To find which of 13 crystals that contain zinc reaches a minimum optical phonon frequency of 76.10 cm⁻¹ (within 2.00 cm⁻¹), I calculated candidates one after the other using PBEsol in GPAW.

For each candidate, the bulk modulus is known from previous calculations:

```
candidate              bulk modulus (GPa)
Zn3Cd3Se5S (P3m1)                      59
ZnHg2Te3 (C2)                          35
ZnS (wurtzite)                         79
Zn3BeS4 (P3m1)                         82
ZnCd2Te2Se (P3m1)                      46
ZnF2 (rutile)                         113
MgZnSe2 (P6_3mc)                       55
MnZn2Au (P4/mmm)                      137
ZnSiBiSb (I2_12_12_1)                  50
Zn4TeS3 (P3m1)                         69
MgZn2SeS2 (I-4m2)                      67
LiZnP (half-Heusler)                   73
Zn2HgSe2S (I-4m2)                      64
```

The guide here was a trend from earlier results for crystals that contain zinc, in which a higher bulk modulus mostly comes with a higher minimum optical phonon frequency.

First up was ZnS, with a result of 69.04 cm⁻¹. Too low, so I picked ZnF2, whose bulk modulus of 113 GPa is higher. Its result was 61.37 cm⁻¹. With ZnF2, the value went the wrong way despite the rule of thumb. The bulk modulus evidently isn't the whole story. To bring the value up, I chose MnZn2Au, with a higher bulk modulus of 137 GPa, and it gave 76.29 cm⁻¹. That matches the target of 76.10 cm⁻¹, so the search among the crystals ended here after three runs.